Crystals of space group I4/mcm screened by net spin moment per atom

Among 9 crystals of space group I4/mcm, a crystal with a net spin moment per atom of 0.81 μB, within 0.03 μB, was sought. Candidates were calculated one after another with PBEsol in Quantum ESPRESSO 7.5. The mean nearest-neighbour distance of each candidate was known from earlier calculations and is listed in the table below.

```
candidate  mean nearest-neighbour distance (Å)
SrMnO3                                   2.035
CaFeF4                                   2.052
CaCuF4                                   1.970
MnFe4B2P                                 2.077
KCrF3                                    2.228
MnSn2                                    2.734
CrAgF3                                   2.133
MgMnO3                                   1.914
CaRuO3                                   2.027
```

The choice of candidates followed earlier results for crystals of space group I4/mcm, in which a larger mean nearest-neighbour distance mostly came with a larger net spin moment per atom.

The search started with CaFeF4, for which the result was 0.67 μB.

This was too low, so a crystal with a larger mean nearest-neighbour distance came next: CrAgF3, with 2.133 Å. It gave 0.75 μB.

From the last two results, a straight line gave a mean nearest-neighbour distance of roughly 2.194 Å for the target. KCrF3, with 2.228 Å, was nearest among those left and gave 0.80 μB.

With this result, the crystal that had been sought was found after three runs.